Our target is a volume per atom of 11.245 Å³ for ZrTaNbVC4 (R3m), within 0.020 Å³, and the setting to vary is the biaxial strain in the (0001) plane. Each run is a PBEsol calculation in the unnamed code. The calculations can only be run at a fixed set of settings, however: 0, +1, +2 and +3 %.

The opening run is made at +2 % and returns 11.102 Å³.

Because stretching a crystal usually gives it more volume, a value that is too low points towards +3 %. Running that setting yields 11.239 Å³.

Close enough to the target of 11.245 Å³, that result ends the search.